To see where the lattice parameter c of GaB3P2N2 (Pmm2) comes to 5.3613 Å within 0.0030 Å, I varied the pressure and calculated each case with rVV10 in the unnamed code. Any run I do has to be at one of 0, 2, 4 and 8 GPa, as no other settings are possible.

My first run, at 0 GPa, gave 5.3741 Å. The value so far was too high. Since pressure usually shortens the lattice parameters, I knew which side to go to, and the next run at 4 GPa gave 5.3470 Å. A straight line through the last two runs reaches the target at about 1.9 GPa. The nearest setting I could use was 2 GPa, and it gave 5.3604 Å. Close enough to the target, so I stopped here.